### Screening crystals that contain molybdenum for a chosen band gap

Which of 10 crystals that contain molybdenum has a band gap of 1.142 eV, within 0.100 eV? We answer this one candidate at a time. Each calculation uses HSE06 in VASP 6.6.1. All structures had been relaxed with PBEsol before this step. The mean atomic mass is known for all candidates. The table gives it.

| candidate | mean atomic mass (u) |
|---|---|
| W2MoO9 (Cmmm) | 50.64 |
| Na2HfMoO6 (R3) | 41.64 |
| W2MoS9 (Cmmm) | 62.68 |
| Ba2NiMoO6 (Fm-3m) | 52.53 |
| MoPbO3 (cubic perovskite) | 70.23 |
| W2MoSe9 (Cmmm) | 97.86 |
| W2MoS6O3 (Cmmm) | 58.67 |
| HfMoN2 (P-6m2) | 75.61 |
| WMoO6 (P4mm) | 46.97 |
| BaCdWMoO8 (I-4) | 54.79 |

We limit the rule to crystals that contain molybdenum. For these, earlier results show that a higher mean atomic mass mostly means a smaller band gap. The next candidate is chosen accordingly. W2MoS9 is calculated first. Its band gap is 0.000 eV. The value is too low. We choose W2MoO9, whose mean atomic mass is lower, at 50.64 u. It returns 1.145 eV. The result meets 1.142 eV. So this crystal is the answer.